Question: which share of Ru replaced by Ir brings the lattice parameter b of Ru3WO8 (P2/m) to 3.062 Å, within 0.003 Å? Method: PBE in SIESTA. The settings that can be computed are 0, 33.3, 66.7 and 100 %.

The search starts at 66.7 %. The result there is 3.115 Å.

Too high. A single run cannot show the direction, so 33.3 % is tried next. It gives 3.092 Å.

The last change moved the value the right way. Going further, to 0 %, gives 3.063 Å.

That meets the target. The answer is 0 %, with 3.063 Å.